The task is to find the thickness of a film with (0001) faces at which AlGaO3 (R-3) has a band gap of 2.65 eV, within 0.04 eV. The calculations use PBE in VASP. The available settings are limited to 4.5, 8.9, 13.4 and 17.9 Å.

A first calculation at 17.9 Å yields 3.53 eV. The first run used an end setting. Its result is too high. So the remaining candidates all lie on one side. The run at 13.4 Å comes next. It yields 3.50 eV. The last step went the right way, but not far enough. The next run goes further, to 8.9 Å. It gives 3.45 eV. The step helped but did not reach the target. A further step to 4.5 Å gives 2.66 eV. This is within the tolerance of the target. The search ends with four runs in total.